A worked search: electron affinity across films with (010) faces

Which of 8 films with (010) faces has an electron affinity of 3.77 eV, to within 0.06 eV? We calculate the electron affinity for one candidate at a time, using SCAN in VASP 6.6.1. The crystal structures used here had already been relaxed with PBEsol, which is a different method.

Here is the band gap of each candidate, as found in earlier calculations.

| candidate | crystal structure | film | band gap (eV) |
|---|---|---|---|
| PbSO3(010) | P2_1/m | 10.6 Å | 3.402 |
| HfSiO4(010) | Cmmm | 13.0 Å | 1.952 |
| SrSiN2(010) | P2_1/c | 10.9 Å | 2.488 |
| CsI3(010) | Pnma | 17.0 Å | 2.059 |
| Ta2O5(010) | Cmmm | 13.0 Å | 1.262 |
| Ge3TeSeS(010) | Cm | 7.9 Å | 0.869 |
| SiGe(010) | Ama2 | 22.2 Å, H-capped | 0.849 |
| GeSnN2(010) | Ima2 | 11.5 Å | 0.752 |

For films with (010) faces, earlier results suggest that the electron affinity is mostly smaller where the band gap is larger. This is our guide in choosing the next candidate.

We start with Ge3TeSeS(010), whose electron affinity comes out as 4.12 eV. The result is above the target, so the next candidate should have a larger band gap. We choose Ta2O5(010), with 1.262 eV, and get 4.64 eV. For Ta2O5(010), the result moved away from the target, not towards it. The band gap clearly does not tell the whole story, so the search goes on. Since the value is too high, we look for a larger band gap. CsI3(010) has 2.059 eV, and its result is 3.78 eV. That falls within the tolerance, so the search among the crystals is complete.